Calculations with r2SCAN in VASP are used to identify, among 10 crystals of three elements, a crystal with a refractive index at 193 nm of 2.54, within 0.06. Candidates are taken one at a time. The structures used here had been relaxed previously with a separate method, PBEsol.

The table below lists the band gap of each candidate as obtained in earlier calculations.

```
candidate  structure  band gap (eV)
CuInS2         I-42d          0.400
TiAlRu6         Pmm2          0.000
Ge4Te3Se          Pm          0.256
KHS           Pmc2_1          3.467
NaHS          Pmc2_1          3.633
TiAlCu6         Pmm2          0.000
LuYO3           Pnma          5.010
LaLuO3          Pnma          4.761
TiAlNi6         Pmm2          0.000
TiAlAg6         Pmm2          0.000
```

Among crystals of three elements, earlier calculations indicate that those with a larger band gap generally also have a higher refractive index at 193 nm, and the selection was made on this basis.

The first calculation, for CuInS2, yields a refractive index at 193 nm of 2.30. The result lies below the target, so KHS, whose band gap is larger at 3.467 eV, is calculated next. It yields 1.99. The calculation for KHS moved the result away from the target, in contradiction to the rule of thumb. The band gap alone does not decide the outcome, and further candidates are calculated. Since the result is too low, LuYO3 is chosen next for its larger band gap of 5.010 eV. Its calculated value is 2.87. The straight line through the two latest results indicates a band gap of about 4.431 eV. Among those left, LaLuO3, at 4.761 eV, is nearest. It yields 2.52. This crystal is therefore the one sought.